This search looks for the thickness of a film with (11-20) faces that brings the electron affinity of HgCdTe2 (P3m1) to 3.46 eV, with a tolerance of 0.04 eV, using PBEsol calculations run in Quantum ESPRESSO. We were able to run the calculations at 4.6, 6.9, 9.2 and 11.5 Å, and at no other settings.

A first calculation at 11.5 Å gives a value of 4.22 eV.

The starting setting was at one end of the range, and the value it produced is too high. This leaves only settings on one side to try. We therefore continue with 6.9 Å, which yields 3.90 eV.

Going further in the same direction, to 4.6 Å, gives 3.46 eV.

This lies within the tolerance, which completes the search.